Question: which of 15 crystals that contain caesium has a band gap of 1.4 eV, within 0.2 eV? The band gap is calculated with PBE0@PBE in GPAW, one candidate at a time. The calculations used structures previously relaxed with r2SCAN.

Each candidate is listed with its mean atomic mass, which is already known.

```
candidate     structure  mean atomic mass (u)
CsAlS2             C2/c                  56.0
CsMgCl3            R-3m                  52.7
Cs3LuBr6          Fm-3m                 105.3
CsNaGe2Br6           Pm                  78.1
CsTlCl3           Fm-3m                  88.7
Cs2AgBiCl6        Fm-3m                  79.5
CsKGe2Br6            Pm                  79.7
Cs2TeCl6          Fm-3m                  67.3
Cs2Sn2IBr4Cl     P4/mmm                  98.5
Cs2PtF6           Fm-3m                  63.9
CsMgBr3            R-3m                  79.4
CsSnIBrCl        P4/mmm                  98.8
Cs3Mg3BrCl8          Cm                  55.7
CsSnIBr2         P4/mmm                 107.7
Cs2RbBiF6         Fm-3m                  67.4
```

The selection uses a trend seen in earlier results for crystals that contain caesium: a higher mean atomic mass mostly comes with a smaller band gap.

First, Cs3LuBr6 is calculated, giving 6.0 eV. Since the result exceeds the target, the search turns to CsSnIBr2, whose mean atomic mass is higher, at 107.7 u. Its result is 1.5 eV. This crystal satisfies the tolerance for the target value 1.4 eV, which ends the search after two runs.